### Finding the strain along [110] under uniaxial stress that gives MgO (rock salt) its wanted volume per atom

The task: find the strain along [110] under uniaxial stress that gives MgO (rock salt) a volume per atom of 9.670 Å³, within 0.009 Å³. We use PBE in VASP 6.6.1. Only the settings -1.5, -0.75, 0, +0.75 and +1.5 % are available for a run, and the search stays within them.

The first run, at 0 %, gives 9.575 Å³.

The current result is too low. Since stretching a crystal usually gives it more volume, the next run moves to +1.5 %, which gives 9.668 Å³. The search ends here, since the result matches 9.670 Å³ within the tolerance.